**Strain along [100] under uniaxial stress and the minimum direct gap of ZnPt3O6 (Cmmm)**

The question addressed here is at which strain along [100] under uniaxial stress the minimum direct gap of ZnPt3O6 (Cmmm) comes to 0.312 eV within 0.006 eV. Calculations with revTPSS in VASP 6.6.1 provide the answer. The crystal structures were relaxed beforehand with r2SCAN. Runs can be carried out at 0, +0.5, +1 and +1.5 %, and at no other setting.

Starting at 0 %, the calculation returns 0.419 eV. The value from the first run, made at the end of the available range, is too high. The search accordingly moves to the settings that remain on one side, beginning with +0.5 %, which gives 0.409 eV. The value moved toward the target without reaching it, and the search continues further at +1.5 %, which gives 0.308 eV. The result therefore matches the target of 0.312 eV within the tolerance, and no further runs are needed. The runs, interpolated, indicate that 0.312 eV is met exactly at about +1.460 %.

The following table gives all runs in the order in which they were carried out.

\begin{tabular}{lr}
\hline
strain (\%) & minimum direct gap (eV) \\
\hline
0 & 0.419 \\
0.5 & 0.409 \\
1.5 & 0.308 \\
\hline
\end{tabular}